Calculations with LDA, performed in SIESTA 5.4.2, are used to locate the biaxial strain in the (110) plane at which C (Ia-3) has a minimum direct gap of 2.53 eV, within 0.01 eV. Relaxation of the crystal structures preceded these calculations and was carried out with r2SCAN. Within this study, a crystal can be computed at -2.4, -1.2, 0, +1.2 and +2.4 % only.

At -2.4 %, the starting point, the calculation returns 2.41 eV. The search began at the very edge of the available settings, and that first result fell short. The next step was therefore -1.2 %, and it produced 2.53 eV. That is close enough to the target of 2.53 eV, so the search stops after two runs.